Which of 8 crystals that contain barium has a mean nearest-neighbour distance of 2.60 Å, within 0.02 Å? The mean nearest-neighbour distance is calculated for one candidate at a time with r2SCAN in the unnamed code.

The following table lists the candidates with their mean atomic mass, which is known beforehand.

```json
[
  {"candidate": "Ba2MnMoO6", "structure": "I4/mmm", "mean atomic mass (u)": 52},
  {"candidate": "BaPt4O8", "structure": "R-3m", "mean atomic mass (u)": 80},
  {"candidate": "BaBiO3", "structure": "C2/m", "mean atomic mass (u)": 79},
  {"candidate": "Ba3ZrHf2O9", "structure": "P4/mmm", "mean atomic mass (u)": 67},
  {"candidate": "Ba2CuSe3", "structure": "P-6", "mean atomic mass (u)": 96},
  {"candidate": "BaBiAsO6", "structure": "P312", "mean atomic mass (u)": 57},
  {"candidate": "BaCdSO", "structure": "Cmcm", "mean atomic mass (u)": 74},
  {"candidate": "RbKBa5Sr", "structure": "Amm2", "mean atomic mass (u)": 112}
]
```

Earlier results for crystals that contain barium show that those with a higher mean atomic mass mostly have a larger mean nearest-neighbour distance. This guides the choice of the next candidate.

1. The first run is for BaPt4O8 and gives 2.09 Å.
2. The value is too low, so the search turns to a higher mean atomic mass: Ba2CuSe3, at 96 u, gives 2.61 Å.

This value satisfies the tolerance, and the search among the crystals stops with this one.